Screening crystals of space group Cm by density

We search 11 crystals of space group Cm for a density of 4.04 g/cm³, within 0.20 g/cm³, using PBE calculations in GPAW 26.7.0, one candidate after another.

Known in advance is the mean atomic mass of each candidate, as listed here:

| candidate | mean atomic mass (u) |
|---|---|
| Si2Ge3Sn5 | 86.8 |
| Zn3BeTe4 | 89.4 |
| Al3Ga3SbAs5 | 65.5 |
| MgMnS2 | 35.8 |
| Bi3Sb | 187.2 |
| MgZn3O4 | 35.6 |
| TaNb2CO2 | 68.5 |
| AlIn2As2P | 72.9 |
| B2PN | 16.7 |
| BaPbBiSbS6 | 86.8 |
| Sn5Sb | 119.2 |

For crystals of space group Cm, the mean atomic mass and the density mostly rise together in earlier results, with a higher mean atomic mass going with a higher density. The choice below follows this. The first candidate is Bi3Sb, with a density of 8.74 g/cm³. That is too high, so the next candidate should have a lower mean atomic mass: Si2Ge3Sn5, with 86.8 u. It gives 4.97 g/cm³. Drawing a straight line through the last two results gives a mean atomic mass of about 62.0 u. The closest remaining candidate is Al3Ga3SbAs5, at 65.5 u, which gives 4.39 g/cm³. The result is too high, so the search moves to a lower mean atomic mass. For MgMnS2, with 35.8 u, the value is 3.30 g/cm³. No untried candidate has a mean atomic mass between 35.8 u and 65.5 u, which is where the results so far and the search rule place the wanted crystal. With that, the search is over after four runs. The nearest value came from Al3Ga3SbAs5: 4.39 g/cm³.